Pressure as a handle on the elastic constant C11 of Mg2Si (antifluorite)

The question is at which pressure the elastic constant C11 of Mg2Si (antifluorite) reaches 122.86 GPa, within 2.00 GPa. I answered it with PET-OMAD-S calculations in UPET. We can only run at 0, 2, 4 and 6 GPa, which means the closest match among those is the best we can report.

Starting at 0 GPa, the result is 107.33 GPa. That first value was too low, and because it came from the setting at the edge of the range, there's just one direction left to try. 2 GPa came next and gave 122.82 GPa. Good enough, as it's inside the tolerance, and the search ends there.